This search looks for the biaxial strain in the (001) plane that gives ZrNb2N3 (Immm) an in-plane stress of -9.17 GPa, within 1.00 GPa. Each run is a calculation with r2SCAN in VASP. The calculations could be run only at -2, -1, +1 and +2 %.

The search begins at +2 %, which gives 9.54 GPa. The result is too high. Basic physics says that more stretching needs more tensile stress. This makes -1 % the sensible next setting. It returns -5.38 GPa.

Drawing a straight line through the last two results points to about -1.8 %. The closest setting we can use is -2 %. It gives -11.29 GPa. Here the search comes up empty. The target of -9.17 GPa falls between the results of the neighbouring settings -2 % and -1 %. Neither one is close enough. -2 % comes nearest, with -11.29 GPa. Interpolating in a straight line suggests the target would be reached at about -1.6 %.

The table below lists every run described above, in the order in which it was made.

```json
[
  {"strain (%)": 2, "in-plane stress (GPa)": 9.54},
  {"strain (%)": -1, "in-plane stress (GPa)": -5.38},
  {"strain (%)": -2, "in-plane stress (GPa)": -11.29}
]
```